Which of the crystals that contain selenium reaches a given density of states at the Fermi level

The question here is which of 9 crystals that contain selenium reaches a density of states at the Fermi level of 0.316 states/eV per atom, within 0.010 states/eV per atom. Candidates are calculated one after the other with rVV10, using VASP 6.6.1. Earlier calculations give the volume per atom for every candidate, as shown in the following table.

| candidate | structure | volume per atom (Å³) |
|---|---|---|
| TiSnSe4 | P2/m | 25.175 |
| Cd4TeSeS2 | P4mm | 25.515 |
| Re2SeS3 | P3m1 | 19.061 |
| ReMoSe4 | P-6m2 | 21.464 |
| WSnSeS3 | P3m1 | 22.116 |
| TiSeS | P3m1 | 21.060 |
| Mo3Se2S4 | P-3m1 | 19.368 |
| ReSnSeS3 | P3m1 | 22.101 |
| V3Se2S4 | P-3m1 | 18.769 |

Within crystals that contain selenium, previous results show an opposite trend between the two properties: as the volume per atom increases, the density of states at the Fermi level mostly decreases. The next candidate is chosen with this in mind.

1. Cd4TeSeS2 is calculated first, with a result of 0.127 states/eV per atom.
2. Too low, so the next choice is WSnSeS3, whose volume per atom is smaller (22.116 Å³). The result is 0.372 states/eV per atom.
3. That is above the target. The next candidate therefore has a larger volume per atom: TiSnSe4, at 25.175 Å³, which gives 0.323 states/eV per atom.

The search stops here, since this crystal is the one that was looked for.